Pressure required for a target lattice parameter a in CaC2 (I4/mmm)

The question is which pressure brings the lattice parameter a of CaC2 (I4/mmm) to 3.678 Å, within 0.007 Å. Calculations with PBEsol in VASP answer it. The available settings are limited to 0, 2, 4, 6 and 8 GPa.

The first run, at 0 GPa, gives 3.825 Å. Current result: too high. Because pressure usually shortens the lattice parameters, the search moves to 4 GPa. Result: 3.734 Å. The last two runs, joined by a straight line, put the target near 6.5 GPa. The run at 6 GPa, the closest setting available, gives 3.697 Å. The step was in the right direction but too small. At 8 GPa, further along, the result is 3.663 Å. No setting meets the tolerance. The target 3.678 Å lies between the results of the neighbouring settings 6 GPa and 8 GPa, but neither is close enough. The closest is 8 GPa, at 3.663 Å. Linear interpolation between the two reaches the target at about 7.1 GPa.